## Al5SbAs4 (I-4m2): adjusting the biaxial strain in the (001) plane to reach a given mean nearest-neighbour distance

The task is to find the biaxial strain in the (001) plane at which Al5SbAs4 (I-4m2) has a mean nearest-neighbour distance of 2.495 Å, to within 0.001 Å, using calculations with PBEsol in Quantum ESPRESSO. Keep in mind that runs are available only at -1, -0.5, 0, +0.5 and +1 %, so the answer has to be one of these values.

We begin with a run at −0.5 %, which gives 2.483 Å.
Since the value is too low and stretching a crystal usually moves its atoms apart, there is no need to test settings on the other side. The next run, at +0.5 %, produces 2.492 Å.
Fitting a straight line through the last two runs, we expect the target at about +0.83 %, so the next run is at +1 %, the nearest possible setting. It gives 2.496 Å.
This lies within the tolerance of the target, so the search ends here.